Using SevenNet-0 in SevenNet, the bulk modulus is calculated for one candidate after another, in order to find which of 15 crystals of space group Cmmm reaches 161.13 GPa within 6.00 GPa. Earlier calculations provide the volume per atom for every candidate, as shown below.

| candidate | volume per atom (Å³) |
|---|---|
| YbPd4Pt | 18.222 |
| MgZnF4 | 11.776 |
| MgNb2O6 | 11.949 |
| Nb4CN3 | 11.182 |
| SiSn2CO8 | 11.625 |
| HfGe2SnO8 | 11.165 |
| MgSn3 | 26.177 |
| TiSiO4 | 9.324 |
| SiGeSn2O8 | 10.686 |
| Fe2Ni9Pt | 11.338 |
| Al3CoRu2 | 13.084 |
| Al4Co2PtRu | 12.828 |
| Ru3PbO8 | 11.813 |
| YTaO4 | 13.696 |
| MgTa2O6 | 11.787 |

The choice is guided by earlier results for crystals of space group Cmmm: where the volume per atom is larger, the bulk modulus mostly takes a smaller value.

For Ru3PbO8, the first candidate, the calculation gives 181.98 GPa. To lower the result, the search moves to a larger volume per atom: Al3CoRu2, with 13.084 Å³, gives 170.51 GPa. A straight line through the last two results puts the target at a volume per atom of about 14.123 Å³. Of the crystals left, YTaO4 comes nearest, with 13.696 Å³. It gives 163.95 GPa. The result matches the target of 161.13 GPa within the tolerance, so this crystal is the one looked for, found after three runs.